Task: among 8 crystals of space group C2/m, find one with a refractive index of 2.584, within 0.040. Each candidate is calculated in turn with PBEsol in Quantum ESPRESSO.

The band gap of every candidate is known from earlier calculations. Here they are.

\begin{tabular}{lr}
\hline
candidate & band gap (eV) \\
\hline
V2ZnO6 & 2.2 \\
BaC2 & 1.8 \\
Mg3CdF8 & 5.2 \\
Ca2CdC3N6 & 2.9 \\
K3La2YTe6 & 1.4 \\
Be3CdF8 & 5.2 \\
NaN3 & 3.9 \\
Cd2As2O7 & 1.6 \\
\hline
\end{tabular}

The rule for crystals of space group C2/m is simple. A larger band gap mostly comes with a lower refractive index. So band gap guides the search.

Be3CdF8 is calculated first. Its refractive index is 1.579.

This is too low, so we need a smaller band gap. K3La2YTe6 has 1.4 eV. Its result is 2.582.

So this is the crystal we wanted. It meets 2.584.